Problem: at which biaxial strain in the (001) plane does the mean nearest-neighbour distance of FeCoB2 (I-4m2) reach 1.951 Å, within 0.001 Å? Calculations with PBE in VASP 6.6.1 answer this. The calculations are restricted to the settings -2.25, -1.5, -0.75 and 0 %.

A first calculation at -2.25 % returns 1.945 Å. The current result is too low. It is known that stretching a crystal usually moves its atoms apart. The search therefore moves to -1.5 %, which yields 1.951 Å. The deviation from the target 1.951 Å is within the tolerance. The search ends here.